Finding a target bulk modulus among crystals of four elements

Among 13 crystals of four elements, we seek one whose bulk modulus is 171 GPa, to within 5 GPa. Runs in the unnamed code with PBE give the bulk modulus candidate by candidate. The mean nearest-neighbour distance of each candidate is known from earlier calculations and appears below.

| candidate | structure | mean nearest-neighbour distance (Å) |
|---|---|---|
| WMoSi2Ge2 | Cmmm | 2.644 |
| ZrTiInN | P-6m2 | 2.396 |
| GaInAsN | I2_12_12_1 | 2.210 |
| MgHgTeSe | P3m1 | 2.718 |
| Hf2Si2PI | P4mm | 2.685 |
| Y2ScAlN4 | I4/mmm | 2.279 |
| Mg6Zn2PN | P4/mmm | 2.414 |
| HfCd2SnO6 | R3 | 2.106 |
| SrCaZr2O6 | Pmm2 | 2.135 |
| Mg6Zn2CN | P4/mmm | 2.339 |
| ZnCd3Se3S | R3m | 2.507 |
| ScAl2InO6 | R3 | 1.939 |
| Cd2PbSe2S | P-3m1 | 2.869 |

Earlier results for crystals of four elements show a trend: as the mean nearest-neighbour distance grows, the bulk modulus mostly falls. This trend steers the choice of the next candidate.

The first calculation treats Mg6Zn2CN and yields 65 GPa.

The value is too low. Next comes ScAl2InO6, with a smaller mean nearest-neighbour distance of 1.939 Å, and it gives 174 GPa.

The value falls within the tolerance, which makes this the crystal the search looks for.